In this section I look among 12 crystals of space group Pmn2_1 for one whose transverse speed of sound is 2.55 km/s, to within 0.09 km/s. Each candidate was calculated in turn with PET-MAD-S 1.6, using UPET 0.3.1.

The table below gives the mean nearest-neighbour distance for each candidate, as obtained in earlier calculations.

```
candidate  mean nearest-neighbour distance (Å)
MoTeSe                                   2.571
ZrTiSn2                                  2.822
CuAg2Sn                                  2.825
Ag2PdSn                                  2.846
IrBiS                                    2.497
Nb4CN3                                   2.201
NbMoO4                                   1.975
HgCdTe2                                  2.837
BaSrF4                                   2.517
TaNbO4                                   1.970
AgBiF4                                   2.342
GaAlP2                                   2.365
```

Earlier results for crystals of space group Pmn2_1 show that those with a larger mean nearest-neighbour distance mostly have a lower transverse speed of sound. I use this to guide the choice of the next candidate.

For GaAlP2, the first candidate, I obtain 3.89 km/s.

Too high. The next choice is therefore ZrTiSn2, with a larger mean nearest-neighbour distance of 2.822 Å. Its result is 2.60 km/s.

I stop here, since this crystal meets the target of 2.55 km/s.